Finding the pressure that gives Be4Te3Se (P-4m2) a chosen isotopically pure lattice thermal conductivity at 300 K

We want to find the pressure at which Be4Te3Se (P-4m2) has an isotopically pure lattice thermal conductivity at 300 K of 82.6 W/(m K), give or take 2.0 W/(m K). To get there we run r2SCAN calculations in VASP 6.6.1. The settings we can run are 0, 2, 4 and 6 GPa, and those are the only ones available to us.

The first run is at 0 GPa, and it gives 56.6 W/(m K). Since the first run sat at one end of the range and its value was already too low, there is only one direction left to go. So we move to 2 GPa, which gives 71.5 W/(m K).

If we draw a straight line through the last two points, it hits the target near 3.5 GPa. So we run at 4 GPa, the closest available setting, and get 83.0 W/(m K). That falls within the tolerance, so we are done.